To find out at which shear strain between [11-20] and [1-100] the band gap of HC (P-3m1) equals 3.343 eV within 0.010 eV, a series of LDA runs was made in FLEUR MaX-R8.1. All geometries were relaxed with PBE+D3(BJ) first, and the values here were calculated on those. We only have calculations at 0, +1.5, +3 and +4.5 %, so those are the settings to choose from.

A first calculation at 0 % comes out at 3.486 eV.

An extreme setting was tried first. The value there is too high. Only one direction is left open. Setting +3 % is run next. It yields 3.342 eV.

It is within the tolerance, so the search is done after two runs.